### Adjustment of strain along [010] under uniaxial stress to meet a volume per atom specification for Al2Ga2AsP3 (Amm2)

Question: at which strain along [010] under uniaxial stress does the volume per atom of Al2Ga2AsP3 (Amm2) reach 20.17 Å³, within 0.03 Å³? Calculations with LDA in CP2K 2026.2 are used to answer it. Only the following settings can be checked: -2.4, -1.2, 0, +1.2 and +2.4 %.

The first run, at 0 %, gives 20.44 Å³. At this stage the value is too high. Given that stretching a crystal usually gives it more volume, −2.4 % is the setting to try. It returns 20.18 Å³. This lies within tolerance of the target of 20.17 Å³, and the search ends after two runs.